The question is at which biaxial strain in the (001) plane the density of SrTiO3 (I4/mcm) reaches 5.061 g/cm³, within 0.010 g/cm³. Calculations with PBEsol in VASP 6.6.1 answer it. The permitted settings are -1.5, -0.75, 0, +0.75 and +1.5 %. Runs at other settings are not possible.

Starting at 0 % gives a value of 5.162 g/cm³.

The result up to now is too high. The relevant fact is that stretching a crystal usually lowers its density. This points toward +1.5 %. At +1.5 % the value is 5.060 g/cm³.

This is close enough to the target. No further runs are needed.